This section describes how I searched 16 crystals of space group Cm for a maximum zone-centre phonon frequency without LO shift of 265.7 cm⁻¹ (within 30.0 cm⁻¹), computing the maximum zone-centre phonon frequency without LO shift for each candidate in turn with GFN1-xTB in tblite 0.8.0.

The mean atomic mass of each candidate is already known and is listed in the following table.

| candidate | mean atomic mass (u) |
|---|---|
| Si7Ge4Sn3 | 60.2 |
| Si5Ge3Sn4 | 69.4 |
| SiGeSn | 73.1 |
| Ga4InAs2P3 | 63.6 |
| Ge3Sn2 | 91.1 |
| Si4PbC5 | 38.0 |
| Al7AsP6 | 32.1 |
| Si5GeSn2 | 56.3 |
| In5AsP4 | 77.3 |
| W2Mo2SeS7 | 71.9 |
| Si5Ge4PbC2 | 55.2 |
| B3AsN2 | 22.6 |
| B2PN | 16.7 |
| AlB3P2N2 | 18.7 |
| In4SbAs2P | 95.2 |
| Si3Sn2 | 64.3 |

I picked the next candidate using a trend seen in earlier results for crystals of space group Cm, where those with a higher mean atomic mass mostly have a lower maximum zone-centre phonon frequency without LO shift. Starting with SiGeSn, I obtain 378.3 cm⁻¹. Because this is too high, I picked Ge3Sn2 next, with a higher mean atomic mass (91.1 u). The calculation yields 263.6 cm⁻¹. That is within the tolerance of the target, and I stopped the search at this crystal.